Goal: find the share of Si replaced by Ge that gives Si (diamond) a transverse speed of sound of 5.1 km/s, to within 0.1 km/s. Method: PBEsol in GPAW. Only 0, 37.5, 50, 87.5 and 100 % can be used as settings.

Starting at 87.5 % gives 3.2 km/s.

This is too low. One run does not show which way to go. So a second run is made at 50 %. It gives 3.8 km/s.

Right direction, too short a step. Next run: 37.5 %. Result: 4.0 km/s.

The last step went the right way, but not far enough. So we go further, to 0 %. This gives 5.1 km/s.

That is close enough to 5.1 km/s. We stop here.

All runs so far are collected in the table below, in order.

| share replaced (%) | transverse speed of sound (km/s) |
|---|---|
| 87.5 | 3.2 |
| 50 | 3.8 |
| 37.5 | 4.0 |
| 0 | 5.1 |